The ionisation energy of 9 films with (010) faces is computed candidate by candidate at the HSE06@PBE level in GPAW 26.7.0 until a value of 5.3 eV within 0.1 eV is obtained. The crystal structures were not relaxed in these calculations but taken from a prior relaxation with PBEsol.

For each candidate, the band gap obtained in earlier calculations is summarised in the table below.

| candidate | crystal structure | film | band gap (eV) |
|---|---|---|---|
| Ga3SbAs2(010) | Cc | 10.7 Å | 1.37 |
| InAlN2(010) | Pmc2_1 | 5.8 Å | 2.27 |
| Ga4Sb2AsP(010) | Cm | 4.1 Å | 1.88 |
| CaCdS2O8(010) | Amm2 | 3.5 Å | 5.09 |
| RbK5Cl6(010) | C2/m | 13.4 Å | 5.66 |
| ZnBeTeS(010) | Cm | 5.8 Å | 2.46 |
| YTlBr4(010) | Cmmm | 20.9 Å | 4.06 |
| PdPtSe4(010) | P2_1/c | 8.9 Å | 0.87 |
| AlHO2(010) | Pnma | 5.7 Å | 6.20 |

For films with (010) faces, it is known from earlier results that the ionisation energy is mostly higher where the band gap is larger. This relation is applied when candidates are chosen. The search begins with RbK5Cl6(010), for which an ionisation energy of 6.9 eV is calculated. The result lies above the target, and the next candidate is therefore YTlBr4(010), whose band gap is smaller at 4.06 eV. A value of 7.0 eV is obtained. For YTlBr4(010), the deviation from the target increases rather than decreases, which shows that the band gap is not all that matters. The search proceeds. A smaller band gap is sought next because the value is too high, and Ga4Sb2AsP(010), with a band gap of 1.88 eV, gives 5.4 eV. With this value, the target of 5.3 eV is reached, and this crystal was taken as the answer after three runs.